This entry searches 11 crystals that contain gallium for an estimated Vickers hardness of 6.5 GPa. A deviation of 0.4 GPa is accepted. Each candidate is calculated in turn with PBEsol in the unnamed code.

Earlier calculations provide the formation energy for all candidates. The table gives them.

```
candidate,structure,formation energy (eV/atom)
AlGa2In3P6,P3m1,-0.298
Al3GaIn2N6,P1,-0.824
Al2Ga3Sb4As,Imm2,-0.143
Al3Ga3As4P2,P1,-0.412
Ga6SbAsP4,Cm,-0.319
Ga5AsP4,R3m,-0.384
AlGa2N3,Cmc2_1,-0.880
Ga5Sb4As,R3m,-0.141
Ga6SbP5,P3m1,-0.305
Al2Ga2SbAs3,Amm2,-0.280
AlGa3Sb3P,Pmm2,-0.168
```

Among crystals that contain gallium, a higher formation energy mostly goes with a lower estimated Vickers hardness. This rule comes from earlier results. It is used to pick the next candidate. The first candidate is Al3GaIn2N6. Its estimated Vickers hardness comes out as 13.9 GPa. This is above the target. The next candidate should have a higher formation energy. The choice is Ga5AsP4 (−0.384 eV/atom), which gives 7.7 GPa. The last two results, joined by a straight line, suggest a formation energy of about −0.299 eV/atom. Among those left, AlGa2In3P6 (−0.298 eV/atom) is closest, and it gives 5.8 GPa. If the last two results are joined by a straight line, the target corresponds to a formation energy of roughly −0.330 eV/atom. Among those not yet calculated, Ga6SbAsP4 (−0.319 eV/atom) is nearest, and the result is 7.0 GPa. The target is lower. Hence Ga6SbP5 is tried, whose formation energy is higher at −0.305 eV/atom. Its value is 6.4 GPa. The target of 6.5 GPa is met by Ga6SbP5, with 6.4 GPa. The search used five runs.